A search of films with (110) faces for a given electron affinity

This experiment searches 11 films with (110) faces for an electron affinity of 2.331 eV, allowing 0.090 eV either way. Each candidate is calculated separately with PBEsol, using VASP 6.6.1.

The table below summarises the band gap for each candidate, taken from earlier calculations.

| candidate | crystal structure | film | band gap (eV) |
|---|---|---|---|
| SrSe(110) | rock salt | 15.4 Å | 1.724 |
| YSc4N5(110) | I4/m | 10.2 Å | 0.458 |
| ScAlN2(110) | P4/mmm | 6.4 Å | 1.276 |
| ZrSnS4(110) | Imma | 7.7 Å | 0.893 |
| KNaSe(110) | half-Heusler | 10.3 Å | 1.908 |
| Ag3IBr2(110) | I4/mmm | 8.7 Å | 0.853 |
| Al2GaN3(110) | – | 9 Å, Ga at the surface | 0.367 |
| RuS2(110) | Pa-3 | 7.9 Å | 0.154 |
| Na2Ag5Br7(110) | – | 14 Å, Na at the surface | 1.191 |
| In2IBr(110) | Amm2 | 9.8 Å | 1.282 |
| ZnSnP2(110) | I-42d | 4.0 Å | 1.107 |

For films with (110) faces, earlier results suggest that the band gap and the electron affinity mostly move in opposite directions. Candidates with a larger band gap are therefore expected to have a smaller electron affinity. We start with YSc4N5(110). Its electron affinity comes out as 3.434 eV. Because the last result exceeds the target, ZnSnP2(110) is taken next for its larger band gap of 1.107 eV. Its result is 4.280 eV. The result for ZnSnP2(110) moved away from the target, against the rule of thumb, so the band gap is not all that counts. The search continues. Since the value is too high, the next crystal should have a larger band gap. The choice is KNaSe(110), at 1.908 eV, and it yields 1.945 eV. The straight line through the two latest results reaches the target at a band gap near 1.776 eV, so SrSe(110), at 1.724 eV the nearest remaining choice, is calculated next. It gives 2.391 eV. This value satisfies the tolerance, and the search among the crystals stops with this one.